**Finding the pressure at which Si3Ge3Sn2 (P3m1) reaches a target density**

Target: a density of 4.839 g/cm³ for Si3Ge3Sn2 (P3m1), with a tolerance of 0.020 g/cm³. We vary the pressure and calculate each case with PBEsol in GPAW 26.7.0. Only 0, 2, 4 and 8 GPa are possible settings for a run here.

We start at 0 GPa and get 4.599 g/cm³.

The value so far is too low. Since pressure raises the density, the next setting to try is 2 GPa, and it gives 4.729 g/cm³.

A straight line through the last two runs reaches the target at about 3.7 GPa. The nearest available setting is 4 GPa, and it gives 4.847 g/cm³.

4.847 g/cm³ at 4 GPa is close enough to 4.839 g/cm³, reached after three runs.

For reference, the table collects all runs from above in the order they were carried out.

```
pressure (GPa)	density (g/cm³)
0	4.599
2	4.729
4	4.847
```